Our target is a maximum zone-centre phonon frequency without LO shift of 745 cm⁻¹, with a tolerance of 20 cm⁻¹, somewhere among 13 crystals that contain lanthanum. We calculate the candidates one by one with PET-OMat-S in UPET. The following table gives the mean nearest-neighbour distance for each candidate, as obtained in earlier calculations.

| candidate | structure | mean nearest-neighbour distance (Å) |
|---|---|---|
| LaAl2SbO6 | R3 | 1.98 |
| La2TiFeO6 | Fm-3m | 2.11 |
| La2AlBiO6 | I4/m | 2.07 |
| SrLaNi2S6 | Fm-3m | 2.47 |
| La2VCuO6 | P4/mmm | 2.08 |
| LaCoPdSi2 | I-4m2 | 2.58 |
| LaNiAg | P-62m | 2.82 |
| LaAl2Co | Cmmm | 2.65 |
| LaNi2SiBi | I4mm | 2.54 |
| Li2La2Si2Sn | Cmc2_1 | 2.79 |
| LaCdGe | P-6m2 | 2.89 |
| KLaZr2Se6 | P4/mmm | 2.82 |
| LaZrGa2Pb2 | Amm2 | 2.95 |

Earlier results for crystals that contain lanthanum show that those with a larger mean nearest-neighbour distance mostly have a lower maximum zone-centre phonon frequency without LO shift. This guides which candidate to try next.

First up is Li2La2Si2Sn, with a result of 432 cm⁻¹. That is too low, so the next candidate has a smaller mean nearest-neighbour distance: La2TiFeO6, with 2.11 Å. It gives 749 cm⁻¹. The result for La2TiFeO6, 749 cm⁻¹, lies within the tolerance, so we stop here. It took two runs to reach 745 cm⁻¹.